Screening crystals of space group Amm2 by minimum direct gap

Calculations with PBE in SIESTA 5.4.2, made for one candidate at a time, are to find which of 11 crystals of space group Amm2 has a minimum direct gap of 2.06 eV, within 0.04 eV.

For each candidate the formation energy is already known from earlier work of this kind and appears in the table that follows.

| candidate | formation energy (eV/atom) |
|---|---|
| TaPb2BiO6 | −1.78 |
| CsPbBr3 | −1.57 |
| RbKNb2O6 | −2.58 |
| SrPbBi4O8 | −1.38 |
| NaLaHf2Se6 | −1.33 |
| Sr2TiPbO6 | −2.39 |
| GeSnC14 | 0.86 |
| W3TeO12 | −1.68 |
| BaSrTi2O6 | −3.06 |
| MgNb2SnO8 | −2.20 |
| Zn3CdO4 | −1.31 |

For crystals of space group Amm2, previous results indicate that the minimum direct gap is mostly smaller where the formation energy is higher. The search uses this to select candidates.

The search starts with W3TeO12, which gives 1.05 eV. This is too low, so a crystal with a lower formation energy comes next: BaSrTi2O6, with a formation energy of −3.06 eV/atom. It gives 2.06 eV. The value matches 2.06 eV within the tolerance, so this is the crystal sought.